We searched for the biaxial strain in the (110) plane that brought the volume per atom of Sr2TiNbO6 (P4/mmm) to 12.95 Å³, within 0.03 Å³, using MACE-MPA-0 calculations performed with MACE 0.3.16. The grid of settings comprised -1.2, 0, +1.2 and +2.4 % only.

Starting at +2.4 %, we obtained 13.42 Å³. Because stretching a crystal usually gives it more volume, and the result up to that point was too high, 0 % was chosen next. It gave 12.97 Å³. The result met the target of 12.95 Å³ within the tolerance, so no further runs were made.